The task is to find, among 11 crystals of three elements, a crystal whose maximum zone-centre phonon frequency without LO shift is 322 cm⁻¹, with a tolerance of 10 cm⁻¹. Each candidate is calculated in turn using MACE-MPA-0 in MACE.

Each candidate's volume per atom, known from earlier work of this kind, is given in the table that follows.

```
candidate         structure  volume per atom (Å³)
BaSiO3     cubic perovskite                 11.36
CoIr2Ru                C2/m                 13.61
V2MnFe               P4/mmm                 11.78
Pd5Pt3Si4              P3m1                 15.38
TaAgRu2             Heusler                 15.69
Li2GaAu               F-43m                 15.18
Mn2ZnNi3             P4/mmm                 12.42
TaIr2W               P4/mmm                 15.54
Y2Ti4O9                  R3                 11.36
YNbO4               P-42_1m                 13.64
Nb2Co3Ir3             P-4m2                 13.82
```

Within crystals of three elements, earlier calculations suggest that a larger volume per atom usually comes with a lower maximum zone-centre phonon frequency without LO shift. That tendency guides which candidate is tried next.

The search begins with Mn2ZnNi3, for which the calculation gives 251 cm⁻¹. As the result lies below the target, the next choice is BaSiO3, with a smaller volume per atom of 11.36 Å³. It gives 481 cm⁻¹. Assuming a straight line through the last two results gives an estimated volume per atom of 12.09 Å³. Of the candidates still open, V2MnFe, with 11.78 Å³, is closest. It gives 317 cm⁻¹. That matches the target, 322 cm⁻¹, and the search ends here.